# Looking through crystals that contain indium for a target maximum zone-centre phonon frequency without LO shift

Which of 16 crystals that contain indium has a maximum zone-centre phonon frequency without LO shift of 459.3 cm⁻¹, within 20.0 cm⁻¹? We calculate the maximum zone-centre phonon frequency without LO shift with PET-MAD-S 1.6 in UPET, one candidate at a time.

The table below collects the mean nearest-neighbour distance of the candidates, taken from earlier calculations.

| candidate | mean nearest-neighbour distance (Å) |
|---|---|
| In8CuAg3 (C222) | 2.86 |
| InCuAg2 (Pmm2) | 2.83 |
| Sc3InC (Pm-3m) | 2.46 |
| AlIn4Sb3As2 (Cm) | 2.63 |
| InHgAsS3 (Cc) | 2.40 |
| Y2ScInN4 (I-4m2) | 2.31 |
| GaIn3Sb3N (Pmm2) | 2.57 |
| GaIn2SbAs2 (I-4m2) | 2.61 |
| InCu2Ag (F-43m) | 2.72 |
| Lu3InN4 (C2/m) | 2.34 |
| KInAg2F6 (Fm-3m) | 2.31 |
| InAuSe2 (P3m1) | 2.57 |
| GaInSe2 (R3m) | 2.79 |
| GaInTe2H2 (Pmm2) | 2.24 |
| In8SbAsP6 (Cm) | 2.57 |
| GaInCdO4 (R3m) | 2.04 |

Earlier results for crystals that contain indium show that those with a larger mean nearest-neighbour distance mostly have a lower maximum zone-centre phonon frequency without LO shift. We use this to guide the choice of the next candidate.

The first candidate is Lu3InN4, with a maximum zone-centre phonon frequency without LO shift of 587.3 cm⁻¹. Since the result is above the target, we look for a larger mean nearest-neighbour distance. Sc3InC, at 2.46 Å, gives 459.2 cm⁻¹. The search ends here, as this crystal matches what we were looking for.